Control of volume per atom in Pt2SiGe (Pmn2_1) by pressure

At which pressure does the volume per atom of Pt2SiGe (Pmn2_1) come to 15.77 Å³, within 0.07 Å³? Calculations with PBEsol, performed in CP2K, are used to answer this. Calculations are available only at the following settings: 0, 5, 10 and 20 GPa.

The first run, at 20 GPa, gives 14.40 Å³. The value so far is too low. Since pressure lowers the volume per atom, the next run uses 5 GPa, which gives 15.34 Å³.

Using a linear estimate from the last two runs, the target lies at about -1.9 GPa. The nearest available setting, 0 GPa, gives 15.75 Å³. This is within the tolerance of the target, and the search ends.